Calculations with PBE in CP2K are used to identify which of 11 crystals of space group Amm2 has a formation energy of -1.9661 eV/atom, within 0.1000 eV/atom. The candidates are treated one at a time.

The following table lists the mean nearest-neighbour distance of the candidates, taken from earlier calculations.

```
candidate      mean nearest-neighbour distance (Å)
Al4BiP3                                       2.43
CrW2B2C                                       2.05
Ti3Co2PtSi2Ge                                 2.42
GaIn3As4                                      2.60
ZrWSi3Ge                                      2.73
KLaSn2O6                                      2.21
BaCaTi4Pb2O12                                 2.00
ZrHfSn2Pb4O12                                 2.15
Ag3Sn4                                        3.02
ZrTiPdSi3                                     2.63
KHf2BiO6                                      2.14
```

In earlier results for crystals of space group Amm2, the mean nearest-neighbour distance and the formation energy mostly rise together: a larger mean nearest-neighbour distance goes with a higher formation energy. This is used to select candidates. A first calculation for ZrTiPdSi3 yields -0.5265 eV/atom. The result lies above the target. Moving to a smaller mean nearest-neighbour distance, the next candidate is KLaSn2O6, at 2.21 Å, and it gives -1.9294 eV/atom. This crystal is therefore the one sought, and the search ends.